The target is a substitution energy of 6.9 eV, within 0.3 eV, among 13 point defects in crystals that contain oxygen. The substitution energy is obtained for one candidate at a time from PET-OMat-S calculations in UPET 0.3.1.

The following table lists the change in volume per atom of the candidates, taken from earlier calculations.

```
candidate  crystal structure                                                               defect  change in volume (%)
CdSiO3                   R32                                           Zn-doped, cell of 40 atoms                 -1.04
GdBi2IO4              P4/mmm                                            Y-doped, cell of 32 atoms                 -0.42
ScAlGa2O6                 R3                                           Mg-doped, cell of 40 atoms                  0.43
Li3PO4                Pmn2_1                                           Sn-doped, cell of 32 atoms                  5.78
Zn3CdSO3                  Pm  Sb-doped, +1.5% biaxial strain in the (001) plane, cell of 32 atoms                  1.03
MgZnCd2O4               P3m1                                           La-doped, cell of 32 atoms                  4.20
Li2GeO3               Cmc2_1                                           Si-doped, cell of 36 atoms                 -1.35
Ga2TeSO                 Imm2                                           As-doped, cell of 30 atoms                 -0.96
MgSiO3                   R32                                           Ga-doped, cell of 40 atoms                  2.64
NaSn2BiO6                 R3                                           Ga-doped, cell of 30 atoms                 -1.75
Sc2AlGaO6                 R3                                           Sn-doped, cell of 40 atoms                  1.38
K2TaNbO6               Fm-3m                                           Ba-doped, cell of 40 atoms                  0.99
LiTi2InO6                 R3                                           Al-doped, cell of 40 atoms                 -2.99
```

Earlier results for point defects in crystals that contain oxygen show that those with a larger change in volume per atom mostly have a higher substitution energy. This guides the choice of candidates.

The first candidate is Al-doped LiTi2InO6, whose substitution energy comes out as -3.1 eV. With the value too low, Sn-doped Li3PO4 is chosen next for its larger change in volume per atom of 5.78 %. Its result is 7.0 eV. This identifies the crystal sought, after two runs.